Sought: the pressure that gives Ni3PdGe4 (Pm) a density of 8.54 g/cm³ ± 0.04 g/cm³. Method: PET-OMat-S. Program: UPET. Calculations are available only at 0, 5, 10 and 15 GPa.

At 10 GPa, the calculation yields 8.81 g/cm³.

It is known that pressure raises the density. As the value so far is too high, the search continued with 5 GPa. The result was 8.55 g/cm³. This satisfies the tolerance for the target value 8.54 g/cm³, and the search ends after two runs.